## Control of the volume per atom of HfO2 (P4_2/nmc) by way of the strain along [001] under uniaxial stress

At which strain along [001] under uniaxial stress does the volume per atom of HfO2 (P4_2/nmc) reach 10.808 Å³, within 0.020 Å³? Calculations with PBEsol in Quantum ESPRESSO 7.5 are used to find out. Calculations are available only at -2, -1, 0, +1 and +2 %.

Starting at 0 %, the calculation returns 10.896 Å³. So far the result is too high. It is known that stretching a crystal usually gives it more volume. The search therefore moves to −2 %, which gives 10.727 Å³.

A straight line through the last two runs reaches the target at about −1.0 %. The nearest available setting is −1 %, which gives 10.811 Å³. This meets the tolerance. The search is complete.